Among 9 crystals with the wurtzite structure, one is sought whose band gap equals 3.26 eV to within 0.20 eV. Calculations with LDA in the unnamed code are made for a single candidate at a time.

The search is guided by the mean atomic mass, which is already known for all candidates:

| candidate | mean atomic mass (u) |
|---|---|
| TaN | 97.5 |
| CdS | 72.2 |
| BeO | 12.5 |
| BN | 12.4 |
| MgS | 28.2 |
| GaN | 41.9 |
| AgI | 117.4 |
| ZnS | 48.7 |
| MgO | 20.2 |

Earlier results for crystals with the wurtzite structure show that those with a higher mean atomic mass mostly have a smaller band gap, and this guides the choice of candidates.

The first candidate is TaN, whose band gap comes out at 0.00 eV. The value falls short of the target, so the next candidate should have a lower mean atomic mass. ZnS, at 48.7 u, gives 2.19 eV. A straight line through the two most recent results gives an estimated mean atomic mass of 24.9 u for the target. MgS, whose mean atomic mass of 28.2 u is the nearest available, gives 3.35 eV. This is the crystal that was sought, and the search ends here.